Which of the films that contain antimony has the wanted ionisation energy

Task: pick out, from 11 films that contain antimony, one with an ionisation energy of 5.05 eV (within 0.07 eV). The ionisation energy comes from HSE06 runs in VASP, one crystal per run. Before these calculations, each crystal structure had been relaxed with PBEsol. Below is the band gap for each candidate. These values come from earlier calculations.

```
candidate         crystal structure                    film  band gap (eV)
La2Zn2SbPO2(100)                  –   8 Å, P at the surface          1.407
Al2SbP(11-20)                   R3m                   8.2 Å          1.486
Sb4Te3Se3(110)                  P-1                  14.0 Å          0.727
AlSb(110)               zinc blende                  17.4 Å          1.262
Ga3SbAsP(010)                  Imm2                   4.1 Å          1.640
AlGaInSb3(11-20)               P3m1                   4.4 Å          1.791
In4BiSbP2(11-20)                  –  9 Å, Bi at the surface          1.471
Na6BiSb(11-20)                P-6m2                  10.7 Å          0.752
Al4GaSb5(11-20)                 R3m                   8.7 Å          1.245
Al5Sb3P2(11-20)                   –  11 Å, P at the surface          1.935
In3SbP2(100)                  I-4m2                  10.8 Å          1.232
```

In films that contain antimony, band gap and ionisation energy mostly move together. Those with a larger band gap tend to have a higher ionisation energy. We choose with this in mind.

We begin with Al2SbP(11-20). It gives 5.54 eV. That is too high. So we pick a crystal with a smaller band gap: AlSb(110), whose band gap is 1.262 eV. It gives 5.26 eV. Drawing a straight line through the last two results suggests a band gap of about 1.094 eV. Next is In3SbP2(100), which comes nearest with 1.232 eV. It returns 5.05 eV. That matches 5.05 eV. The search ends after three runs.